### Adjusting pressure to set the minimum direct gap of SiGe5 (P3m1)

The question was at which pressure the minimum direct gap of SiGe5 (P3m1) reached 0.34 eV, within 0.01 eV. It was answered with PBEsol calculations in GPAW 26.7.0. Runs were available for 0, 0.5, 1 and 1.5 GPa, and only for these.

The run at 1.5 GPa came first and yielded 0.42 eV. The value from the first run was too high. That run had used an extreme setting, so all remaining settings lay on one side of it, and 1 GPa came next, giving 0.38 eV. A linear estimate from the last two runs put the target at about 0.50 GPa. The run was made at 0.5 GPa, the closest setting available, and gave 0.34 eV. The search ended here, since the result was within the tolerance.

All runs are collected in the table below, in the sequence in which they were performed.

| pressure (GPa) | minimum direct gap (eV) |
|---|---|
| 1.5 | 0.42 |
| 1 | 0.38 |
| 0.5 | 0.34 |